A value of the biaxial strain in the (001) plane is looked for at which the minimum direct gap of Ta2O5 (C2/c) lies within 0.01 eV of 5.32 eV. The calculations are done in GPAW with HSE06@PBE. Before these calculations, the crystal structures had been relaxed with r2SCAN. The choice of settings is limited, since a run can be set up only at -1.2, 0, +1.2 and +2.4 %.

The search is started at 0 %, where 5.24 eV is obtained. So far the value is too low. One run is not enough to show which way to go, so the calculation is repeated at +2.4 %, giving 5.03 eV. If a straight line is drawn through the last two results, the target is reached at about -0.9 %. The run is made at the nearest available setting, -1.2 %, and gives 5.31 eV. The required accuracy has been reached, and the search is finished with three runs.